Tuning the band gap of LuTlPI (R3m) through the biaxial strain in the (0001) plane

The question was at which biaxial strain in the (0001) plane the band gap of LuTlPI (R3m) reached 1.76 eV, within 0.01 eV. We answered it with PBE+D3(BJ) calculations in GPAW. The answer had to come from runs at -3.6, -2.4, -1.2 and 0 %. Those were the only settings allowed.

We started at 0 %. The result was 1.58 eV. The first run had used the setting at one end of the range. Its result was too low. Only settings on one side were left. The next was -2.4 %. It gave 1.73 eV. The direction was right and the step too short. So we tried -3.6 %, further on. The value was 1.76 eV. This lay within the tolerance of the target, so we stopped.